Using VASP 6.6.1 with r2SCAN, we calculate the formation energy of 9 crystals that contain tantalum one at a time until one comes within 0.100 eV/atom of -0.603 eV/atom. Each candidate's volume per atom has been calculated before, and the values are gathered here.

```
candidate     structure  volume per atom (Å³)
TaNb4P5            Amm2                15.950
Ba2ScTaO6         Fm-3m                14.122
TaRuP      half-Heusler                16.475
K2TaNbO6             C2                15.846
TaRu               Imma                15.944
TaNb2C3          I4/mmm                11.220
TaMoCN              P-6                11.316
Ta7Ag             Im-3m                17.829
Ta5Pt2W           P-4m2                17.012
```

The choice is guided by earlier results for crystals that contain tantalum: those whose volume per atom is larger mostly have a formation energy that is higher.

First up is Ba2ScTaO6, which gives -3.508 eV/atom.

That is too low, so we turn to a crystal with a larger volume per atom: Ta5Pt2W, whose volume per atom is 17.012 Å³. It gives -0.376 eV/atom.

A straight line through the last two results puts the target at a volume per atom of about 16.803 Å³. Of the remaining candidates, TaRuP (16.475 Å³) comes closest, and it gives -0.607 eV/atom.

So this crystal is the one sought, found in three runs.